# Adjustment of strain along [11-20] under uniaxial stress to reach the required band gap of BN (P6_3/mmc)

Objective: find the strain along [11-20] under uniaxial stress at which the band gap of BN (P6_3/mmc) reaches 3.491 eV, within 0.005 eV. Method: rev-vdW-DF2 calculations in Quantum ESPRESSO. Calculations can be carried out for 0, +1, +2 and +3 % only, and at no other setting.

The first run, at 0 %, gives 3.524 eV. Result of the first run, made at an extreme setting: too high. This leaves settings on one side only. +1 % is run next and gives 3.493 eV. The target of 3.491 eV is met within tolerance, and the search stops here.